Calculations with PET-OMAD-S+D3(BJ) in UPET 0.3.1 were used to determine at which biaxial strain in the (0001) plane the density of AlGaIn2O6 (R3) comes to 6.370 g/cm³, within 0.010 g/cm³. Runs are available at -1.2, 0, +1.2 and +2.4 % and at no other settings, which means the setting in question can only be one of these.

The first run, at 0 %, gives 6.543 g/cm³. It is known that stretching a crystal usually lowers its density. With the current value too high, this pointed the search toward +2.4 %, and the run there gave 6.369 g/cm³. This satisfies the tolerance, and the search is complete.